### Finding the biaxial strain in the (001) plane that gives Ge2SnO6 (C2/c) a chosen density

To find the biaxial strain in the (001) plane for which the density of Ge2SnO6 (C2/c) is 5.01 g/cm³ (within 0.01 g/cm³), I ran a series of PBEsol calculations in the unnamed plane-wave code. Only -0.5, 0, +0.5 and +1 % can be used as settings.

Starting at 0 %, I obtain 4.97 g/cm³.

At this point the result was too low. It is known that stretching a crystal usually lowers its density, so the next run used -0.5 % and gave 5.01 g/cm³.

The value is within the tolerance, so the search was complete after two runs.